### Among films that contain oxygen, a crystal with the wanted ionisation energy

Among 14 films that contain oxygen, we look for one whose ionisation energy comes to 7.162 eV, with a tolerance of 0.100 eV. We compute the ionisation energy candidate by candidate, using PBEsol in GPAW 26.7.0. Each candidate's band gap is known from earlier calculations. The values are as follows.

```
candidate         crystal structure                    film  band gap (eV)
TaNO(010)                    P2_1/c                   7.5 Å          0.677
AlCuO2(100)                  Pna2_1                   7.8 Å          1.305
MgV2O6(110)                    C2/m                  13.0 Å          2.207
InCuO2(11-20)                  R-3m                   9.9 Å          0.287
SiGeO4(001)                 P-42_1m                  11.2 Å          0.930
K3S2Cl3O7(010)                    –   8 Å, S at the surface          3.387
HfO2(100)                         –  10 Å, O at the surface          4.106
TiZnO3(0001)                    R-3                   9.2 Å          3.142
GeO2(100)                  P4_12_12                   7.5 Å          2.694
ZnSb2O6(100)               P4_2/mnm                   9.4 Å          1.454
ZrHfSe2O2(010)                    –  7 Å, Se at the surface          0.198
SiO2(110)                         –  11 Å, O at the surface          3.786
ZrTiO4(100)                    C2/m                  12.2 Å          3.392
Sc2GaInO6(10-10)              P-3m1                   8.7 Å          2.026
```

For films that contain oxygen, earlier results link a larger band gap to a higher ionisation energy in most cases, and this guides the choice. Our first calculation treats TaNO(010) and gives an ionisation energy of 3.219 eV. This is below the target, so we pick a crystal with a larger band gap next: HfO2(100), with a band gap of 4.106 eV. It gives 7.198 eV. This matches 7.162 eV within the tolerance, so the search ends here after two runs.